Among 12 crystals of space group I4_1md, one with a formation energy of −0.54 eV/atom, within 0.06 eV/atom, is sought. Candidates are calculated one at a time with r2SCAN in the unnamed code.

The mean atomic mass of each candidate is already known and is listed below.

| candidate | mean atomic mass (u) |
|---|---|
| ZrMoC | 66 |
| HfTiO4 | 48 |
| LaIrGe | 135 |
| IrWO4 | 73 |
| Au2BrCl | 127 |
| MoSnO4 | 46 |
| Ga2TeS2 | 66 |
| In2TeS2 | 84 |
| Ga2TeSe2 | 85 |
| Al2TeS2 | 49 |
| LaInPb | 154 |
| LaInAs | 110 |

For crystals of space group I4_1md, earlier results show that a higher mean atomic mass mostly goes with a higher formation energy, and this guides the choice.

The search starts with HfTiO4, which gives −3.52 eV/atom.

Since the result is too low, LaInPb is taken next, with its higher mean atomic mass of 154 u. It gives −0.51 eV/atom.

This is the crystal in question, and no further candidates need be examined.